To establish the strain along [010] under uniaxial stress at which the mean nearest-neighbour distance of MgGe2SnSb4 (Cm) equaled 2.9087 Å to within 0.0020 Å, a series of MACE-MPA-0 calculations was run in MACE. Only the settings -3, -1.5, 0, +1.5 and +3 % were available for the calculations.

At +3 %, the initial run resulted in 2.8826 Å. An extreme setting was used first, and its result was too low. This left settings on one side only. Of these, +1.5 % was calculated next, with a result of 2.8916 Å. A linear estimate based on the last two runs gave about −1.4 %, and the next calculation was made at the nearest setting, −1.5 %. It gave 2.9092 Å. The run at −1.5 % gave 2.9092 Å, which met the target of 2.9087 Å, after three runs in total.

The runs were performed in the sequence given in the following table.

| strain (%) | mean nearest-neighbour distance (Å) |
|---|---|
| 3 | 2.8826 |
| 1.5 | 2.8916 |
| −1.5 | 2.9092 |